**A target formation energy among crystals that contain niobium**

We are looking for a crystal among 11 crystals that contain niobium whose formation energy is −0.4805 eV/atom to within 0.0900 eV/atom. The formation energy is calculated for one candidate after another, using PBEsol in VASP 6.6.1.

We begin with what earlier calculations tell us: the mean nearest-neighbour distance of every candidate, shown in the table below.

```
candidate   structure  mean nearest-neighbour distance (Å)
NbWSi3C5         P3m1                                 1.93
LiNbFeBiO6         Pm                                 1.92
Nb3VO8           C222                                 1.96
TiNbCN          P-6m2                                 2.07
TaNbMo2        P4/mmm                                 2.77
TiNb3Co8         P3m1                                 2.46
TaNbW2S2O6         Cm                                 2.05
Nb3Si4As2        C222                                 2.57
NbCo3Ru2         P3m1                                 2.50
NbNiSi2          Pmm2                                 2.41
NbBiO4           Cmmm                                 2.04
```

Among crystals that contain niobium, earlier results show that the formation energy is mostly higher when the mean nearest-neighbour distance is larger. This guided which candidate we tried.

1. We start with NbCo3Ru2. Its formation energy is 0.1883 eV/atom.
2. We need to bring the value down, so the next crystal should have a smaller mean nearest-neighbour distance. We pick TiNb3Co8 (2.46 Å) and get −0.2357 eV/atom.
3. That lies above the target, so we move to NbNiSi2, which has a smaller mean nearest-neighbour distance of 2.41 Å. The calculation gives −0.4251 eV/atom.

The calculation for NbNiSi2 gives −0.4251 eV/atom, which meets the target. We needed three runs in all.